## Matching a target minimum direct gap in MgCl2 (R-3m) through the biaxial strain in the (0001) plane

Using G0W0@PBE in VASP 6.6.1, I searched for the biaxial strain in the (0001) plane at which MgCl2 (R-3m) has a minimum direct gap of 7.70 eV, within 0.02 eV. Structures came from an earlier relaxation with PBE+D3(BJ). Keep in mind that calculations could only be done for 0, +1, +2 and +3 %.

I began at 0 % and got 8.14 eV.

With the first run at the end of the range already too high, the search could only move one way. Running +2 % gave 7.85 eV.

The last two results, joined by a straight line, hit the target at roughly +3.0 %. So next is +3 %, giving 7.70 eV.

That is within tolerance of the target, so the search stops here.